We require the pressure that brings the lattice parameter a of RbCl (rock salt) to 6.5712 Å (tolerance 0.0100 Å). Runs were made with CP2K at the PBE+D3(BJ) level. Only the settings 0, 0.5, 1 and 2 GPa are available for calculation.

The first run, at 1 GPa, gives 6.5103 Å.

Because pressure usually shortens the lattice parameters, a value that is too low points towards 0.5 GPa. That setting is run next and yields 6.5643 Å.

This is within tolerance of the target, so the search ends after two runs.